### Search for a target density among crystals that contain nitrogen

Which of 8 crystals that contain nitrogen has a density of 6.3 g/cm³, within 0.1 g/cm³? The density is calculated for one candidate at a time with r2SCAN in VASP 6.6.1.

The mean atomic mass of each candidate is already known:

| candidate | structure | mean atomic mass (u) |
|---|---|---|
| Zr2HfCrN4 | C2/m | 59 |
| Zr4HfN5 | I4/m | 61 |
| Ga2PN | P-3m1 | 46 |
| Ti4NbN5 | I4/m | 35 |
| HfSn5N8 | I-4 | 63 |
| GaH3NF3 | Aem2 | 18 |
| YN | rock salt | 51 |
| ZrTiN2 | P4/mmm | 42 |

Earlier results for crystals that contain nitrogen show that those with a higher mean atomic mass mostly have a higher density, which guides the choice of candidates. For GaH3NF3, the first candidate, the density comes out as 3.3 g/cm³. Too low, so the search turns to a higher mean atomic mass, choosing ZrTiN2 (42 u), which gives 6.3 g/cm³. It is thus the crystal sought, found after two runs.